# Tuning the mean nearest-neighbour distance of Al3Ga3Sb2As3P (Cm) by strain along [100] under uniaxial stress

Which strain along [100] under uniaxial stress gives Al3Ga3Sb2As3P (Cm) a mean nearest-neighbour distance of 2.436 Å, within 0.001 Å? Runs with HSE06 in VASP settle it. The available settings are -3, -1.5, 0, +1.5 and +3 %, and no others can be run.

A run at 0 % yields 2.454 Å. The current value is too high. It is known that stretching a crystal usually moves its atoms apart. This points to −1.5 %, and the run there gives 2.446 Å. The last two results, joined by a straight line, hit the target at about −3.4 %. A run at −3 %, the nearest setting, gives 2.436 Å. The result lies within the tolerance, so no further run is needed.